The task is to find, among 12 crystals of space group Pmmm, a crystal whose maximum zone-centre phonon frequency without LO shift lies within 20.00 cm⁻¹ of 523.40 cm⁻¹. Candidates are calculated one after the other with MACE-MPA-0 in MACE.

The table below collects the volume per atom of the candidates, as found in earlier calculations.

```
candidate,volume per atom (Å³)
CsNaCd8Sb6,32.092
CsNaCd8P6,26.318
HfIrRu2O8,11.536
YScAl2N4,11.199
W3TeO12,14.303
Ti3MoN4,9.644
Ge2Pb2Te3Se,30.354
CaCuTeO,23.121
BaSrGa4,27.710
Ti3TaSi4,14.842
AgGeB4,10.680
TaMoB4,9.004
```

Since earlier results for crystals of space group Pmmm show that those with a larger volume per atom mostly have a lower maximum zone-centre phonon frequency without LO shift, the volume per atom of each candidate offered a guide to where its maximum zone-centre phonon frequency without LO shift would lie.

The search starts with BaSrGa4, which gives a maximum zone-centre phonon frequency without LO shift of 186.43 cm⁻¹. With the value too low, a candidate with a smaller volume per atom follows. Ti3TaSi4, whose volume per atom is 14.842 Å³, gives 378.04 cm⁻¹. This is too low, so a crystal with a smaller volume per atom is next: Ti3MoN4, whose volume per atom is 9.644 Å³. It gives 534.69 cm⁻¹. This matches the target of 523.40 cm⁻¹, so the search stops with this crystal.